# Finding the pressure that gives B3AsPN (Cm) a target density

Using PBEsol in VASP 6.6.1, I searched for the pressure that gives B3AsPN (Cm) a density of 4.20 g/cm³, within 0.01 g/cm³. Runs were possible only at 0, 2.5, 5 and 10 GPa, so the answer is limited to these settings.

Starting at 10 GPa, I get 4.30 g/cm³. The value so far is too high. Since pressure raises the density, I moved to 2.5 GPa, which gave 4.15 g/cm³.

Drawing a straight line through the last two results, I expect the target at about 5.0 GPa. At 5 GPa, the nearest setting, I get 4.20 g/cm³. It meets the target of 4.20 g/cm³ within the tolerance, so I made no further runs.